Finding the biaxial strain in the (001) plane at which Si2GeSnO8 (Cmmm) reaches a target band gap

In this protocol the biaxial strain in the (001) plane is varied until the band gap of Si2GeSnO8 (Cmmm), calculated with optB88-vdW in SIESTA 5.4.2, matches 2.25 eV within 0.02 eV. As a preliminary step, the crystal structures had been relaxed with PBE, and these structures were then used unchanged. Within the present set of calculations, the setting can take only the values -1.6, -0.8, 0, +0.8 and +1.6 %, and values in between are not accessible.

The first run, at +1.6 %, gives 1.83 eV. With the first run placed at the outermost setting and its result below the target, every remaining candidate lies on one side. The next step is +0.8 %, and it gives 1.92 eV. A straight line through the last two runs reaches the target at about -2.13 %. The nearest available setting is -1.6 %, and there the calculation gives 2.26 eV. Since this falls inside the tolerance, the search ends, after three runs in total.